# Selection of a crystal by maximum zone-centre phonon frequency without LO shift from crystals of four elements

Among 10 crystals of four elements, the search looks for a maximum zone-centre phonon frequency without LO shift of 363.1 cm⁻¹, allowing 5.0 cm⁻¹. Each candidate is calculated separately with Stillinger-Weber in LAMMPS.

The table lists the volume per atom of every candidate, taken from earlier calculations.

```
candidate           volume per atom (Å³)
Zn2Cd5Se6S (R3m)                    25.7
Zn3Hg3Se2S4 (P3m1)                  23.4
Zn5HgTe3S3 (P3m1)                   25.0
Zn4Te2SeS (P3m1)                    24.9
Cd7HgSe2S6 (Cm)                     25.6
ZnCd2HgS4 (P3m1)                    23.5
CdHgTeSe (Pmm2)                     30.8
Hg5Te2Se2S (Imm2)                   29.6
ZnCd2Hg2S5 (Cm)                     23.9
Cd2Hg6SeS7 (Cm)                     25.4
```

The choice of the next candidate follows a trend from earlier results for crystals of four elements: where the volume per atom is larger, the maximum zone-centre phonon frequency without LO shift is mostly lower.

For Hg5Te2Se2S, the first candidate, the maximum zone-centre phonon frequency without LO shift is 329.9 cm⁻¹. Below target, so the next candidate is Zn2Cd5Se6S, with a smaller volume per atom of 25.7 Å³. It gives 364.9 cm⁻¹. The search ends with this crystal.